### Screening crystals that contain manganese for a target value of the density

Using PBE in the unnamed code, the density is calculated for one candidate after another, in order to find which of 16 crystals that contain manganese reaches 5.139 g/cm³ within 0.400 g/cm³. The candidates are listed below together with their known mean atomic mass.

| candidate | structure | mean atomic mass (u) |
|---|---|---|
| BaMnBiP | I4/mmm | 108.1 |
| MnAl2Co | P4/mmm | 42.0 |
| MnF2 | rutile | 31.0 |
| MnFeW2 | P4/mmm | 119.6 |
| Mn2Rh2SbAs3 | Pm | 82.8 |
| MnFe4Co6Ni5 | Fmmm | 57.8 |
| MnW | R-3m | 119.4 |
| LiMnAsO4 | Pnma | 28.7 |
| MnAl | P4/mmm | 41.0 |
| MnFeCoNi | P4mm | 57.1 |
| Li2MnF6 | P4_2/mnm | 20.3 |
| Ti2MnRu | P4/mmm | 62.9 |
| Mn2AlSb | P2_1 | 64.7 |
| MnCdTe2 | I-42d | 105.6 |
| Mn3Co3SbAsP | P-6 | 63.3 |
| Ba2TiMnO6 | P4/mmm | 47.3 |

Earlier results for crystals that contain manganese show that those with a higher mean atomic mass mostly have a higher density. This guides the choice of candidates.

The first candidate is MnAl2Co, whose density comes out as 5.636 g/cm³.

To lower the result, the search moves to a lower mean atomic mass: MnAl, with 41.0 u, gives 5.141 g/cm³.

This crystal therefore satisfies the condition, and the search ends after two runs.